Calculations with PET-OMat-S in UPET are used to locate the pressure at which FeNi5 (P-3m1) has a lattice parameter a of 2.438 Å, within 0.002 Å. Calculations are available only at 0, 2, 4, 6 and 8 GPa.

The first run, at 0 GPa, gives 2.488 Å. So far the value is too high. It is known that pressure usually shortens the lattice parameters. The next run accordingly used 2 GPa and obtained 2.479 Å. This moved toward the target without reaching it. Continuing in the same direction to 6 GPa gives 2.445 Å. The last step went in the right direction but not far enough, so the next run is made further on, at 8 GPa. It gives 2.439 Å. The target of 2.438 Å is met at 8 GPa, where the value is 2.439 Å. The search required four runs.